# Selection by degree of spin polarisation near the Fermi level among crystals with the Heusler structure that contain silicon

Of 9 crystals with the Heusler structure that contain silicon, the one whose degree of spin polarisation near the Fermi level equals 64.0 % to within 3.0 % is to be identified. Calculations are done singly, with PBEsol using GPAW 26.7.0.

The volume per atom of each candidate is known from earlier calculations and is listed below.

| candidate | volume per atom (Å³) |
|---|---|
| Co2WSi | 11.866 |
| MnRh2Si | 13.063 |
| MnRu2Si | 12.559 |
| CrFe2Si | 10.659 |
| MnNi2Si | 11.149 |
| MnAg2Si | 15.470 |
| CrCo2Si | 10.858 |
| FeNi2Si | 10.906 |
| Ru2ReSi | 13.530 |

Among crystals with the Heusler structure that contain silicon, a larger volume per atom has in earlier results mostly gone with a lower degree of spin polarisation near the Fermi level, and the selection is made accordingly.

The search began with MnNi2Si. Its degree of spin polarisation near the Fermi level came out as 29.7 %. The result falls short of the target. The next candidate is therefore CrFe2Si, whose volume per atom is smaller at 10.659 Å³. Its result was 98.2 %. The straight line through the two latest results met the target at a volume per atom of about 10.904 Å³, and FeNi2Si, at 10.906 Å³, was the nearest candidate left. It gave 45.9 %. As the value is too low, the search moved to a smaller volume per atom, choosing CrCo2Si (10.858 Å³). The calculation gave 98.2 %. The search ends here without a match. On the results so far and the rule that guided the search, the wanted crystal should have a volume per atom between 10.858 Å³ and 10.906 Å³, yet none of the untried candidates falls in that range. The closest result was that of FeNi2Si, at 45.9 %.